For ZnSe (rock salt), the mean nearest-neighbour distance is to be brought to 2.58 Å, within 0.01 Å, by choice of pressure. Each run is a calculation with PET-MAD-S 1.6 in UPET 0.3.1. Admissible settings: 0, 2, 4 and 8 GPa. No intermediate values can be computed.

Starting at 0 GPa gives 2.66 Å. The last result is too high, and pressure usually brings the atoms closer together. Accordingly, 2 GPa is tried next. It yields 2.64 Å. From the last two runs, a straight line puts the target near 8.0 GPa. Taking the closest setting, 8 GPa, gives 2.58 Å. The result lies within the tolerance, and the search stops here, after three runs.